## Finding a crystal with a target mean nearest-neighbour distance among crystals of space group P-6m2

This section identifies a crystal among 13 crystals of space group P-6m2 whose mean nearest-neighbour distance equals 2.8236 Å within 0.0300 Å. Each candidate is calculated in turn with PET-OMat-S in UPET 0.3.1.

For every candidate, the mean atomic mass is already known and appears in the table below.

| candidate | mean atomic mass (u) |
|---|---|
| SrCdP | 77.00 |
| Cu2AuSn | 110.69 |
| Ti4AlPbC2 | 56.21 |
| In2CoNiCu2 | 79.06 |
| AgAu2Sb | 155.89 |
| Co2PI | 68.94 |
| MgGeN2 | 31.24 |
| In2Ni3Pd | 85.36 |
| Ni2CuSn | 74.91 |
| VBC | 24.59 |
| Mn2CoNiSi2 | 47.28 |
| Hf6VSiC4 | 99.83 |
| ScIn3C3 | 60.78 |

Earlier results for crystals of space group P-6m2 show that those with a higher mean atomic mass mostly have a larger mean nearest-neighbour distance, and this guides the choice of candidates.

We start with Mn2CoNiSi2 and obtain a mean nearest-neighbour distance of 2.3550 Å. This is too low, so we turn to a crystal with a higher mean atomic mass: Hf6VSiC4, with a mean atomic mass of 99.83 u, gives 2.3706 Å. The value falls short of the target. We therefore choose AgAu2Sb, whose mean atomic mass is higher at 155.89 u, and obtain 2.8035 Å. The value matches the target of 2.8236 Å within the tolerance, so this crystal ends the search after three runs.